The task was to find which of 11 crystals that contain aluminium has a shear modulus of 108.10 GPa, within 3.00 GPa. The shear modulus was calculated for one candidate at a time with rev-vdW-DF2 in CP2K 2026.2.

Earlier calculations had given the following values of mean nearest-neighbour distance for the candidates.

```
candidate	structure	mean nearest-neighbour distance (Å)
AlSb	zinc blende	2.70
ScAl	CsCl type	2.92
YAl2	cubic Laves	2.94
Al2TeC	R3m	2.15
Al2Cu	antifluorite	2.50
AlP	wurtzite	2.38
Li2AlAg	F-43m	2.73
AlRu	CsCl type	2.60
BaAl2	cubic Laves	3.19
GaAlN2	P-4m2	1.92
Sc2AlN3	P-3m1	2.17
```

For crystals that contain aluminium, earlier results indicated that the shear modulus was mostly lower where the mean nearest-neighbour distance was larger. The search made use of this.

AlSb was calculated first. Its shear modulus came out at 28.86 GPa.

Too low. The next candidate, Al2TeC, had a smaller mean nearest-neighbour distance (2.15 Å) and gave 40.75 GPa.

The value was below the target. GaAlN2 followed, with a smaller mean nearest-neighbour distance of 1.92 Å, and yielded 109.19 GPa.

The requirement was met, and no further crystals were examined.